Search among crystals that contain nitrogen for a target band gap

To find which of 11 crystals that contain nitrogen has a band gap of 2.7 eV within 0.2 eV, I calculated the candidates one by one with PBE0@PBE in GPAW. The structures used here are those obtained from an earlier relaxation with PBE. Each candidate's mean atomic mass is known in advance, as shown in the table below.

```
candidate      structure  mean atomic mass (u)
YAl2InN4              Pm                  39.2
Al2Ga2As2PN           Cm                  48.5
SiGeSn2C2N8           Pm                  33.9
Al2GaBN4           I-42m                  23.8
La2ZrS2N2          P-6m2                  65.9
Al4GaBN6              Cm                  22.7
Ge2SiN4              R3m                  32.8
GaIn2N3           Cmc2_1                  56.9
BN           zinc blende                  12.4
Al3InN4               Cm                  31.5
AlIn2N3            I-4m2                  49.8
```

In earlier results for crystals that contain nitrogen, the ones whose mean atomic mass is higher mostly have a band gap that is smaller. This trend, which I apply only within crystals that contain nitrogen, guided the choice.

The first candidate is Al4GaBN6, whose band gap comes out as 5.7 eV. The value is above the target. Moving to a higher mean atomic mass, I calculated Al2Ga2As2PN, whose mean atomic mass is 48.5 u, and found 1.8 eV. A straight line through the last two results puts the target at a mean atomic mass of about 42.5 u. Of the remaining candidates, YAl2InN4 comes nearest (39.2 u), and it gives 2.9 eV. The search therefore ends here, with this crystal as the one sought.